To find the biaxial strain in the (001) plane that gives Cu2Hg3Pt3 (P4mm) a volume per atom of 16.776 Å³ (within 0.008 Å³), I ran a series of PET-MAD-S 1.6 calculations in UPET 0.3.1. The set of settings is fixed at -1, -0.5, 0, +0.5 and +1 %, and runs outside that set are not possible.

At 0 % the result is 16.733 Å³.

So far the result is too low, and because stretching a crystal usually gives it more volume, the search moves to +1 %. That run gives 16.812 Å³.

A linear estimate based on the last two runs suggests +0.54 %. The closest setting is +0.5 %, and the calculation there gives 16.773 Å³.

That falls within the tolerance around the target, which ends the search.